Among 13 crystals of two elements, I searched for one whose mean nearest-neighbour distance is 2.688 Å to within 0.020 Å. Each candidate was calculated separately with r2SCAN in VASP.

Known mean atomic mass of the candidates:

```
candidate           mean atomic mass (u)
NbCo (CsCl type)                    75.9
AlAu (R-3m)                        112.0
Ga2S3 (C2/m)                        47.1
Ta3Ge5 (P4/mmm)                    113.2
AuPt (WC type)                     196.0
TaRu3 (Cu3Au type)                 121.0
GeTe (rock salt)                   100.1
NiBr3 (R-3c)                        74.6
InAu (CsCl type)                   155.9
AlMo (P3m1)                         61.5
LaN (rock salt)                     76.5
Y2Se3 (R-3c)                        82.9
Al2W (Cmmm)                         79.3
```

To choose among the candidates, I rely on earlier results for crystals of two elements, which show that those with a higher mean atomic mass mostly have a larger mean nearest-neighbour distance. Starting candidate: Ga2S3, result 2.302 Å. The result is below the target. Next came TaRu3, with a higher mean atomic mass of 121.0 u, which gave 2.742 Å. Linear estimate: mean atomic mass of about 111.9 u. Nearest remaining candidate: AlAu, 112.0 u. Result: 2.696 Å. The calculation for AlAu gave 2.696 Å, which meets the target of 2.688 Å. The search took three runs.